Search among crystals of space group Pm that contain nitrogen for a target band gap

Among 12 crystals of space group Pm that contain nitrogen, a band gap of 0.686 eV (tolerance 0.100 eV) is sought. Each candidate is calculated in turn with GLLB-SC using GPAW 26.7.0. The crystal structures had been relaxed beforehand with PBE. For all candidates, the mean atomic mass is known beforehand:

| candidate | mean atomic mass (u) |
|---|---|
| ScGa2InN4 | 44.41 |
| Hf3Si3N8 | 52.27 |
| Ga3AlN4 | 36.52 |
| Hf2GeSn3N8 | 64.13 |
| Si5GeN8 | 23.22 |
| SiGe5N8 | 35.95 |
| SiGe3Sn2N8 | 42.53 |
| HfSi3GeSnN8 | 40.44 |
| HfSi2N4 | 41.53 |
| Si5PbN8 | 32.83 |
| AlGaIn6N8 | 56.11 |
| HfGe2N4 | 54.25 |

Trend from earlier results, limited to crystals of space group Pm that contain nitrogen: higher mean atomic mass, mostly smaller band gap. Candidates are picked accordingly.

For SiGe3Sn2N8, the first candidate, the band gap comes out as 2.517 eV.

To bring the value down, AlGaIn6N8 is taken next, with a higher mean atomic mass of 56.11 u. It gives 0.634 eV.

This is the crystal sought, and the search ends.